For TiCr2WC2 (P4mm), we look for the strain along [110] under uniaxial stress that gives a uniaxial stress of 5.90 GPa within 0.80 GPa, using PBEsol calculations in VASP. The setup permits runs at -1.5, -0.75, +0.75 and +1.5 %. No intermediate or further settings enter the calculation.

We start at +1.5 % and obtain 8.17 GPa. So far the value is too high. We know that more stretching needs more tensile stress. The next run therefore uses -0.75 % and returns -4.48 GPa. From a linear estimate through the last two points, the target lies at about +1.10 %. At the nearest setting, +0.75 %, we find 4.22 GPa. Between the adjacent settings +0.75 % and +1.5 % the result passes the target of 5.90 GPa, but neither value is close enough. The best available is +0.75 %, which gives 4.22 GPa. A linear estimate puts the target at about +1.07 %.